# Controlling the in-plane stress of SiO2 (rutile) with the biaxial strain in the (100) plane

The question is at which biaxial strain in the (100) plane the in-plane stress of SiO2 (rutile) reaches 7.42 GPa, within 1.00 GPa. I answered it with BKS calculations in LAMMPS 22 Jul 2025. We can run the calculations at -1.6, -0.8, +0.8 and +1.6 % and at no other setting.

At +1.6 %, the first calculation gives 13.18 GPa. So far the value is too high. The next setting follows from the fact that more stretching needs more tensile stress, which points to −0.8 %. Its result is −7.06 GPa. Linearly, the last two runs point to about +0.92 %. The nearest setting is +0.8 %, and the calculation there gives 6.77 GPa. That is within the tolerance, so the search stops here.